Which of 8 crystals that contain vanadium has a formation energy of −3.2267 eV/atom, within 0.1000 eV/atom? To answer this, the formation energy is calculated for one candidate at a time with r2SCAN in VASP.

Values of the mean nearest-neighbour distance for all candidates, obtained in earlier calculations, are collected in the table below.

```
candidate            mean nearest-neighbour distance (Å)
VTlF8 (Amm2)                                      1.9055
Ti4VN5 (Immm)                                     2.0971
HfTi2VO8 (Pmm2)                                   1.9278
HfVO4 (P-42_1m)                                   1.9472
NbVC (P4/nmm)                                     2.0567
Ta3Nb4VN8 (Cm)                                    2.1890
HfTi2VSi4Ge4 (C222)                               2.5619
Ti2VMoSi4 (Pmm2)                                  2.5677
```

Among crystals that contain vanadium, a larger mean nearest-neighbour distance has mostly gone with a higher formation energy in earlier results, and the choice of candidates is guided by this.

The search starts with Ti2VMoSi4, which gives −0.3538 eV/atom.

The value is too high. A crystal with a smaller mean nearest-neighbour distance is taken next, HfTi2VO8 (1.9278 Å), and gives −3.1650 eV/atom.

This is the crystal sought, as its value is close enough to −3.2267 eV/atom.